The search covers 10 crystals of four elements, with the aim of finding a density of 8.93 g/cm³ (tolerance 0.20 g/cm³). Candidates were calculated one after another with r2SCAN in GPAW. Each candidate is listed below with its mean atomic mass, which was available before the search.

```
candidate     structure  mean atomic mass (u)
CdCu2GeTe4         Fmm2                102.82
AlGaAsP      I2_12_12_1                 50.65
NbW2CN2              Pm                 83.44
V2Co3PtSi2           Pm                 66.24
TiTaAl3Co3         R-3m                 60.82
Nb4TlO5F         P4/mmm                 61.36
NiRu2SiGe2         P3m1                 72.36
TiNb3Al2Ru6       P-3m1                 82.25
Ti4AlInN2         P-6m2                 45.16
ZnIn2SiO6         P-6m2                 41.91
```

Earlier results for crystals of four elements show that those with a higher mean atomic mass mostly have a higher density. This trend guided the choice of candidates.

The search starts with TiTaAl3Co3, which gives 7.58 g/cm³.

This is below the target, so a crystal with a higher mean atomic mass was chosen next: NiRu2SiGe2, whose mean atomic mass is 72.36 u. It gives 9.20 g/cm³.

A straight line through the last two points reaches the target at a mean atomic mass of about 70.44 u. Among the candidates not yet calculated, V2Co3PtSi2 (66.24 u) is closest and yields 8.96 g/cm³.

This crystal meets the criterion, and the search stops here.